### A screen of crystals that contain selenium for a target minimum direct gap

Our target is a minimum direct gap of 1.54 eV, within 0.10 eV, among 11 crystals that contain selenium. Candidates are calculated one at a time with HSE03 in VASP 6.6.1. The crystal structures had been relaxed with PBEsol before these calculations.

For guidance we list the known mean atomic mass of each candidate:

| candidate | structure | mean atomic mass (u) |
|---|---|---|
| MgCdSe2 | P-6m2 | 73.7 |
| AgBiSe2 | R-3m | 118.7 |
| La2SeO2 | P-3m1 | 77.8 |
| Mg2SeS | P-4m2 | 39.9 |
| SrSe | rock salt | 83.3 |
| AlCuSe2 | I-42d | 62.1 |
| ZnCdSe2 | P3m1 | 83.9 |
| MgSe | wurtzite | 51.6 |
| Te2Se | C2 | 111.4 |
| MgPbSeS | P3m1 | 85.6 |
| RuSe2 | Pa-3 | 86.3 |

We are guided by earlier results for crystals that contain selenium, in which a higher mean atomic mass mostly came with a smaller minimum direct gap.

1. We begin with RuSe2, whose minimum direct gap comes out at 1.05 eV.
2. This is too low, so we turn to a crystal with a lower mean atomic mass: La2SeO2, whose mean atomic mass is 77.8 u. It gives 3.48 eV.
3. Following a straight line through the previous two results, the target lies at a mean atomic mass of about 84.6 u. We therefore take ZnCdSe2, whose mean atomic mass of 83.9 u is closest among the rest, and obtain 1.60 eV.

This is within the tolerance of the target value, so this crystal is the one we were looking for, found after three runs.